Using PBE in GPAW 26.7.0, the pressure was adjusted from run to run to bring the volume per atom of AlInAsP (Pmm2) to 24.670 Å³, within 0.040 Å³. The available settings are limited to 0, 0.5, 1 and 2 GPa.

Run 1 is at 0 GPa and gives 24.785 Å³. The current value is too high, and pressure lowers the volume per atom. The search therefore continued with 0.5 GPa, which produced 24.597 Å³. The settings 0 GPa and 0.5 GPa are adjacent, and their results bracket 24.670 Å³. Neither is close enough, so no setting is accepted. The nearest result is 24.597 Å³, from 0.5 GPa, and a straight line between the two points crosses the target at about 0.31 GPa.